The aim is to find the biaxial strain in the (100) plane that brings the volume per atom of AlTlSe2 (I4/mcm) to 25.327 Å³, within 0.050 Å³. This is done by a sequence of calculations with PBEsol in GPAW 26.7.0. The settings open to calculation are restricted to 0, +0.75, +1.5 and +2.25 %.

A value of 25.179 Å³ results from the first run, at 0 %.
Because the current result is too low and stretching a crystal usually gives it more volume, the search proceeds to +1.5 %. The value found there is 25.653 Å³.
A straight line drawn through the last two points meets the target at about +0.47 %. The next run is carried out at the nearest available setting, +0.75 %, with the result 25.413 Å³.
Between 0 % and +0.75 %, which are adjacent among the available settings, the result passes through the target of 25.327 Å³. Neither setting, however, gives a value within the tolerance. The nearest value, 25.413 Å³, is found at +0.75 %, and a straight line between the two results meets the target at about +0.47 %.